Among 12 crystals that contain chromium, we look for a density of 8.6 g/cm³ within 0.2 g/cm³. Candidates are run one after another with PET-OMat-S in UPET. The candidates and their known mean atomic masses are as follows.

```json
[
  {"candidate": "TiNb5Cr2C4", "structure": "Pm", "mean atomic mass (u)": 55},
  {"candidate": "CrWN2", "structure": "R-3m", "mean atomic mass (u)": 66},
  {"candidate": "CrRuO3", "structure": "R3c", "mean atomic mass (u)": 40},
  {"candidate": "NbCrN2", "structure": "Pmm2", "mean atomic mass (u)": 43},
  {"candidate": "NbCr2MoN2", "structure": "P4mm", "mean atomic mass (u)": 53},
  {"candidate": "TaCrAlC", "structure": "P6_3mc", "mean atomic mass (u)": 68},
  {"candidate": "CrNi6Mo", "structure": "Pmm2", "mean atomic mass (u)": 63},
  {"candidate": "TaNb2Cr3N6", "structure": "P31m", "mean atomic mass (u)": 51},
  {"candidate": "Mn2CrCo", "structure": "Pmm2", "mean atomic mass (u)": 55},
  {"candidate": "CrAs", "structure": "NiAs type", "mean atomic mass (u)": 63},
  {"candidate": "MnCr2Ni2Pt3", "structure": "Cmmm", "mean atomic mass (u)": 108},
  {"candidate": "Li2CrCoO4", "structure": "C2/m", "mean atomic mass (u)": 24}
]
```

Earlier results for crystals that contain chromium show that those with a higher mean atomic mass mostly have a higher density. This guides the choice of candidates.

The first candidate is CrNi6Mo, with a density of 9.1 g/cm³. The value lies above the target. Next is Mn2CrCo, whose mean atomic mass of 55 u is lower, and it gives 8.5 g/cm³. This crystal is the one sought, so the search ends after two runs.